We want to find, among 12 crystals of space group R-3m, a crystal with a Young's modulus of 120.82 GPa, allowing 8.00 GPa either way. The Young's modulus is calculated one candidate after another with MACE-MPA-0 in MACE 0.3.16.

Earlier calculations give the volume per atom of each candidate, as listed in the table below.

```
candidate   volume per atom (Å³)
Mg2GaIn3O8                12.568
Mn2CdFe4Sn                13.878
Mg2ZnAg3                  18.922
Lu2BiP                    24.922
Al2FeCo4W                 12.118
TiCo4Mo                   12.376
CoAg3                     16.387
Co3Rh                     12.038
Ni3Ag2                    13.822
Co2RhIr                   12.978
MgCr4Te8                  27.488
PbSb2O6                   13.551
```

For crystals of space group R-3m, earlier results indicate that volume per atom and Young's modulus mostly run against each other. A larger volume per atom tends to mean a smaller value of Young's modulus, and we let this steer the search.

1. We start with Co2RhIr, for which the calculation gives 348.29 GPa.
2. Since the result is too high, we choose MgCr4Te8, whose volume per atom of 27.488 Å³ is larger. The calculation gives 37.91 GPa.
3. From a linear estimate through the last two results, the target should lie at a volume per atom near 23.612 Å³. Of the candidates still open, Lu2BiP at 24.922 Å³ is nearest. It gives 96.67 GPa.
4. That falls short, so we pick a candidate with a smaller volume per atom, namely CoAg3 (16.387 Å³), which yields 86.10 GPa.
5. Contrary to our rule of thumb, CoAg3 takes us further from the target. Clearly the volume per atom does not decide everything, and the search goes on. We are below the target and therefore move to a smaller volume per atom. For Ni3Ag2, at 13.822 Å³, we find 122.06 GPa.

We have therefore found the crystal we were looking for, after five runs in total.